We look for the strain along [010] under uniaxial stress at which the volume per atom of Al2GaB3N6 (Cm) reaches 9.00 Å³ within 0.01 Å³, and answer this with PBE+D3(BJ) calculations in VASP 6.6.1. Calculations are possible at -0.75, 0, +0.75 and +1.5 % and at no intermediate or further settings.

The first run, at -0.75 %, gives 8.84 Å³. The value so far is too low. Since stretching a crystal usually gives it more volume, the next run moves to 0 %, which gives 8.89 Å³. A linear estimate from the last two runs places the target near +1.65 %. We run at +1.5 %, the closest setting available, and obtain 9.00 Å³. The result meets the target within the tolerance, and the search stops after three runs.